Which of 10 crystals that contain gallium has a density of 6.1 g/cm³, within 0.1 g/cm³? The density is calculated with PET-MAD-S 1.6 in UPET, one candidate at a time. The table below gives the known mean atomic mass of each candidate.

```
candidate,mean atomic mass (u)
AlGaIn4Sb3As3 (Cm),96
GaAlAs2 (P-4m2),62
GaIn3As2P2 (Cm),78
Y6GaInC2 (Fm-3m),74
GaIn3P4 (Amm2),67
Sc2GaN3 (P3m1),34
AlGa2As3 (I-4m2),65
AlGa3Bi2As2 (Pm),100
Ga2In2P3F3 (R3),52
GaInS3 (C2/m),56
```

For crystals that contain gallium, earlier results suggest that mean atomic mass and density rise together: a higher mean atomic mass usually means a higher density. This is how the candidates are chosen. First calculated: Sc2GaN3, giving 4.2 g/cm³. The result is too low. We move to a crystal with a higher mean atomic mass, AlGaIn4Sb3As3 (96 u), which gives 5.4 g/cm³. Since the value lies below the target, we take AlGa3Bi2As2, whose mean atomic mass is higher at 100 u. Its result is 6.1 g/cm³. Since this lies within the tolerance, the search ends with this crystal.